Which of 13 crystals that contain phosphorus comes to a minimum direct gap of 0.53 eV, within 0.05 eV? Calculations with LDA+SOC in GPAW, made one candidate at a time, answer this. Before these calculations, I relaxed the crystal structures with PBEsol. The following table gives the known mean atomic mass for every candidate.

```
candidate          mean atomic mass (u)
Al3AsP2 (P3m1)                     36.3
AlIn3As2P2 (Cm)                    72.9
NaP3 (R-3m)                        29.0
Al2GaSbP2 (Cm)                     51.2
GaAlP2 (P-4m2)                     39.7
AlInP2 (P-4m2)                     50.9
AlGa3As2P2 (Cm)                    56.0
Al2In2AsP3 (P3m1)                  56.4
Al4As3P (Amm2)                     45.5
Ga4As3P (Amm2)                     66.8
Al2GaAsP2 (Cm)                     43.4
GaP (zinc blende)                  50.3
AlGa2P3 (P3m1)                     43.2
```

Among crystals that contain phosphorus, a higher mean atomic mass has mostly gone with a smaller minimum direct gap in earlier results. This guided the choice of candidates. A first calculation for Al4As3P gave 1.22 eV. To bring the value down, I chose Al2In2AsP3, whose mean atomic mass is higher at 56.4 u. Its result was 1.14 eV. As the result was above the target, the next candidate needed a higher mean atomic mass. AlIn3As2P2, with 72.9 u, gave 0.37 eV. I estimated the required mean atomic mass at about 69.5 u with a straight line through the last two points. Ga4As3P, at 66.8 u, was the closest match left and gave 0.52 eV. That places the crystal within the tolerance, and the search among the candidates ended there.